**Li2ZrTeO6 (R3): setting the static permittivity by changing the biaxial strain in the (0001) plane**

At which biaxial strain in the (0001) plane does the static permittivity of Li2ZrTeO6 (R3) reach 22.83, within 0.20? Calculations with PBE in the unnamed plane-wave code answer this. Only the values -1.6, -0.8, 0, +0.8 and +1.6 % can be sampled in the calculations.

The starting point is 0 %. It gives 23.83. The result is above the target. A single run cannot show the direction, so the next run is at -0.8 %. It gives 22.73.

This result lies close enough to the target of 22.83. The search stops after two runs. Interpolation between the runs gives about -0.727 % for a value of exactly 22.83.